The search concerns 11 crystals of space group Pm-3m that contain nitrogen. The aim is to find one with a lattice parameter a of 4.32 Å ± 0.03 Å, calculating the candidates one at a time with WC in SIESTA. Known values of mean atomic mass for the candidates are listed below.

| candidate | mean atomic mass (u) |
|---|---|
| Sr3BiN | 97.17 |
| HfTi3N4 | 47.26 |
| Sr3SbN | 79.73 |
| Hf4CN3 | 96.00 |
| NbMo3N4 | 54.60 |
| HfIn3N4 | 72.37 |
| HfV3N4 | 48.42 |
| Ti3NbN4 | 36.57 |
| Sc3TiN4 | 29.85 |
| HfNb3N4 | 64.15 |
| Sr3AsN | 70.36 |

Previous results for crystals of space group Pm-3m that contain nitrogen relate the two properties. Those with a higher mean atomic mass mostly have a larger lattice parameter a, and this directs the choice.

The calculation for HfNb3N4, the first candidate, yields 4.43 Å. This is too high, so a crystal with a lower mean atomic mass is next: NbMo3N4, with 54.60 u. It gives 4.34 Å. The result matches the target of 4.32 Å within the tolerance. This crystal is the one looked for.